Choosing the biaxial strain in the (110) plane for a target volume per atom in Zn2TeS (P-4m2)

For Zn2TeS (P-4m2), we search for the biaxial strain in the (110) plane that gives a volume per atom of 24.41 Å³, with a tolerance of 0.02 Å³. The calculations use rev-vdW-DF2 in CP2K 2026.2. You can pick from -2.25, -1.5, -0.75 and 0 %, and no other settings are possible for the runs.

At -1.5 %, our first calculation gives 24.25 Å³. The result so far is too low. Since stretching a crystal usually gives it more volume, the next run uses 0 %, which gives 24.57 Å³. From the last two runs, a linear estimate puts the target at roughly -0.75 %. We run at -0.75 %, as close as we can get, and obtain 24.42 Å³. That falls within the tolerance, so the search is finished.